**Finding a crystal with a chosen volume per atom among crystals of space group P-6m2**

Which crystal should we pick? The candidates are 9 crystals of space group P-6m2. The goal is a volume per atom of 28.26 Å³, within 0.70 Å³. We compute the volume per atom of each candidate separately, with PET-MAD-S 1.6+D3(BJ) in UPET.

To guide the choice, we use the mean atomic mass. It is known for all candidates, as listed below.

| candidate | mean atomic mass (u) |
|---|---|
| AlGaIn2Se6 | 80 |
| MgZnSe2 | 62 |
| MgZnAsF | 46 |
| Ga4Se3S | 68 |
| Al4Se3S | 47 |
| Be2GaN2Cl | 25 |
| Sc3GaN4 | 33 |
| YBe2N2Cl | 28 |
| Cs2MgCdBr6 | 88 |

For crystals of space group P-6m2, past results show a trend. When the mean atomic mass is higher, the volume per atom is mostly larger as well. We let this guide the search. First up: Ga4Se3S. We get a volume per atom of 23.56 Å³. Since the value is too low, a crystal with a higher mean atomic mass is chosen next. This is AlGaIn2Se6, with 80 u, and it gives 24.19 Å³. With the result below the target, the search moved to Cs2MgCdBr6, whose mean atomic mass is higher at 88 u, and obtained 32.95 Å³. After three runs, the search stops here. The results so far and the search rule point to a mean atomic mass between 80 u and 88 u. None of the untried candidates has a value in that range. The closest result was that of AlGaIn2Se6, at 24.19 Å³.